The aim is to find the strain along [001] under uniaxial stress at which the volume per atom of NbWO4 (Cmmm) reaches 11.70 Å³, within 0.01 Å³. This is determined with PBE calculations in VASP. Runs are available at 0, +0.75, +1.5 and +2.25 % and at no intermediate or further settings.

At 0 %, the first calculation gives 11.65 Å³. Because stretching a crystal usually gives it more volume, a value that is too low indicates which side to search. The next setting was +1.5 %, and the result was 11.73 Å³.

From the last two runs, a linear estimate gives roughly +0.94 %. The next run is therefore at +0.75 %, the nearest possible setting, and gives 11.69 Å³. This meets the target within the tolerance. The search stops here, with three runs made in total.

All runs described above are summarised in the following table in chronological order.

```
strain (%)	volume per atom (Å³)
0	11.65
1.5	11.73
0.75	11.69
```